The biaxial strain in the (0001) plane at which Ga2In3Sb5 (R3m) reaches a chosen in-plane stress

The question is which biaxial strain in the (0001) plane gives Ga2In3Sb5 (R3m) an in-plane stress of 1.49 GPa, to within 0.20 GPa, and it is answered by LDA calculations in SIESTA. Calculations are available only at -1.5, -0.75, +0.75 and +1.5 %, so the answer has to be chosen from among these settings.

The first run, at +0.75 %, gives 0.74 GPa.

As the value we have is too low, we use the fact that more stretching needs more tensile stress to decide where to go next. This points to +1.5 %, for which the calculation gives 1.43 GPa.

With this result inside the tolerance, the search is finished.